The aim is to find the pressure at which BaSnO3 (cubic perovskite) has a longitudinal speed of sound of 6.484 km/s, to within 0.050 km/s. Calculations were carried out with PET-OMAD-S in UPET. The setting may take the values 0, 5, 10 and 20 GPa and no others.

Starting at 0 GPa, the calculation returns 6.149 km/s. The value from the first run, taken at an end of the range, was too low. Since the search cannot go further in that direction, it proceeds to 10 GPa, where the value is 6.678 km/s. The last two runs, joined by a straight line, point to approximately 6.3 GPa. At 5 GPa, the closest available setting, the value is 6.486 km/s. This result is close enough to the target, within the stated tolerance, and the search ends at this point.